**Matching a target substitution energy among mercury-doped crystals**

Among 14 mercury-doped crystals, a crystal with a substitution energy of 1.85 eV, within 0.10 eV, was sought. Candidates were calculated one after another with PET-MAD-S 1.6 in UPET 0.3.1.

The following table gives the distance to the site's neighbours of the candidates, as found in earlier calculations.

| candidate | crystal structure | defect | mean distance to neighbours (Å) |
|---|---|---|---|
| AlGaAsN | R3m | Hg-doped, cell of 28 atoms | 2.5144 |
| Al3Ni2 | P-3m1 | Hg-doped, cell of 30 atoms | 2.7363 |
| AlGa3SbAs3 | Amm2 | Hg-doped, cell of 32 atoms | 2.6228 |
| LaTl3 | Cu3Au type | Hg-doped, cell of 32 atoms | 3.4089 |
| In6SbP5 | Pm | Hg-doped, cell of 24 atoms | 2.5537 |
| SrTe | rock salt | Hg-doped, cell of 32 atoms | 3.2689 |
| Al3GaAsP3 | Pmm2 | Hg-doped, cell of 32 atoms | 2.5091 |
| GaP | wurtzite | Hg-doped, cell of 36 atoms | 2.4820 |
| AlGa2In2Sb5 | Cm | Hg-doped, cell of 30 atoms | 2.7847 |
| In2Ag3Sn | P4/mmm | Hg-doped, cell of 24 atoms | 3.0661 |
| AlIn2As3 | I-4m2 | Hg-doped, cell of 30 atoms | 2.6417 |
| AlGa2In2As5 | R3m | Hg-doped, cell of 30 atoms | 2.5879 |
| ScAl2InN4 | R3m | Hg-doped, cell of 32 atoms | 2.3623 |
| In | I4/mmm | Hg-doped, cell of 32 atoms | 3.3341 |

Since earlier results for mercury-doped crystals had mostly paired a larger distance to the site's neighbours with a lower substitution energy, this relation was used to pick the next candidate. The first candidate, Hg-doped AlGa2In2As5, gave a substitution energy of 1.30 eV. A result that low called for a smaller distance to the site's neighbours. The next candidate, Hg-doped GaP, with a distance to the site's neighbours of 2.4820 Å, gave 1.79 eV. After two runs, Hg-doped GaP was found to meet the target of 1.85 eV, with 1.79 eV.